The pressure at which Zr2Ti3N5 (C2/m) reaches the wanted lattice parameter b

We looked for the pressure that brings the lattice parameter b of Zr2Ti3N5 (C2/m) to 3.077 Å, with a tolerance of 0.001 Å, using PBEsol in Quantum ESPRESSO 7.5. Only the settings 0, 1.5, 3 and 4.5 GPa were possible for the runs.

At 3 GPa, the result is 3.071 Å. Since pressure usually shortens the lattice parameters and our value was too low, it made sense to try 0 GPa next. That run gave 3.082 Å. The linear estimate from the last two runs is about 1.4 GPa. We used 1.5 GPa, the nearest available setting, which gives 3.077 Å. We stopped here, since this result is within the tolerance. In total the search took three runs.